We look for a minimum direct gap of 3.86 eV, within 0.20 eV, among 10 crystals that contain strontium. The minimum direct gap is calculated with r2SCAN+D3(BJ) in VASP 6.6.1, one candidate at a time. The geometry of each crystal was relaxed earlier, using PBEsol. The table below gives the known mean atomic mass of each candidate.

\begin{tabular}{lrr}
\hline
candidate & structure & mean atomic mass (u) \\
\hline
Sr2CaF6 & Immm & 37 \\
SrCaSn2O6 & P4/mmm & 46 \\
BaSrP4O12 & P2/m & 30 \\
SrCl2 & Pnnm & 53 \\
SrCaCd4Sb4 & P-3m1 & 106 \\
SrCaSn2O6 & Fm-3m & 46 \\
Sr2PH & P3m1 & 52 \\
SrCaO2 & Pnma & 40 \\
SrSnNCl & R3m & 64 \\
SrCaO2 & P4/mmm & 40 \\
\hline
\end{tabular}

We can lean on earlier results for crystals that contain strontium. In those, crystals with a higher mean atomic mass mostly had a smaller minimum direct gap. The choice follows this trend.

1. We start with SrCaSn2O6 (P4/mmm). The result is 3.36 eV.
2. This is too low, so we go to a crystal with a lower mean atomic mass. That is SrCaO2 (Pnma), with 40 u. Its result is 3.72 eV.

So the search ends here, after two runs. This is the crystal we wanted.